The task: find the biaxial strain in the (100) plane at which SiSn3O8 (Cmmm) has a band gap of 1.00 eV, give or take 0.03 eV. Each trial is a BLYP calculation run in VASP. All crystal structures were first relaxed with PBE, and the calculations were then done on those structures. For this exercise, a calculation can be done at 0, +1, +2 and +3 %, but not in between or beyond these values.

At 0 %, the first calculation gives 1.15 eV.

We began at one end of the range and got a value above the target. The search can only continue in one direction now. Trying +1 % gives 0.98 eV. That is within the tolerance of the target, so no further runs are needed.